Using rigid-ion Morse in LAMMPS, we seek the pressure for which the density of MgGeO3 (R-3) comes to 5.038 g/cm³, allowing a tolerance of 0.010 g/cm³. Runs were possible at 0, 4, 8 and 12 GPa and at no other settings, which limits the question to these points.

We begin at 4 GPa, which yields 4.949 g/cm³. The value so far was too low. Because pressure raises the density, the next run used 12 GPa, which gave 5.128 g/cm³. From the last two runs, a linear estimate puts the target at roughly 8.0 GPa. At 8 GPa, the closest setting available, the result is 5.042 g/cm³. The result falls within the tolerance, which ends the search after three runs.